### Finding the thickness of a film with (10-10) faces that gives GaAs (wurtzite) a target electron affinity

At which thickness of a film with (10-10) faces does the electron affinity of GaAs (wurtzite) come to 3.883 eV, within 0.030 eV? Calculations with PBE in GPAW 26.7.0 answer the question. Runs exist only at the following settings: 3.5, 7, 10.6 and 14.1 Å.

Starting at 14.1 Å, the calculation gives 4.198 eV. A value that is too high at the outermost setting leaves only one direction open. The search therefore tries 7 Å next and obtains 3.900 eV. The target, 3.883 eV, is reached within the tolerance, and the search stops.